Which of 11 crystals of space group P3m1 has an effective electron mass of 0.132 mₑ, within 0.010 mₑ? We calculate the effective electron mass one candidate at a time with PW91 in GPAW. Before the calculations, each crystal structure was relaxed with PBE.

Previous calculations provide the following values of minimum direct gap for the candidates:

| candidate | minimum direct gap (eV) |
|---|---|
| CuAgBr2 | 0.4 |
| K2Pb2SbP | 0.3 |
| Si7SnC8 | 2.4 |
| Al5Ga2BN8 | 3.0 |
| Sc5AlIn2N8 | 1.5 |
| HgPbS2 | 0.8 |
| Si5SnC6 | 2.5 |
| AlGa5In2N8 | 0.6 |
| Ge2SnTe2Se | 0.6 |
| Zn5Hg3S8 | 0.5 |
| CdPbS2 | 1.9 |

Guided by earlier results for crystals of space group P3m1, in which the effective electron mass is mostly larger where the minimum direct gap is larger, the search proceeds accordingly. The first candidate is Zn5Hg3S8, with an effective electron mass of 0.090 mₑ. The value is too low. Next comes HgPbS2, with a larger minimum direct gap of 0.8 eV, giving 0.182 mₑ. The result exceeds the target. We turn to AlGa5In2N8, whose minimum direct gap is smaller at 0.6 eV, and obtain 0.125 mₑ. After three runs, this crystal is identified as the one sought.